Goal: find the share of Ni replaced by Pt at which the Debye temperature of NiSi (Pnma) reaches 407.09 K, within 10.00 K. We run r2SCAN calculations in the unnamed code. The only settings we can calculate are 0, 25, 50, 75 and 100 %.

The run at 100 % gives 336.09 K. The first run uses a setting at the edge of the range and falls short. With settings left on one side only, the search moves to 50 %, which yields 413.92 K. That is within the tolerance. The search takes two runs in total. We interpolate between runs and find that exactly 407.09 K corresponds to about 54.4 %.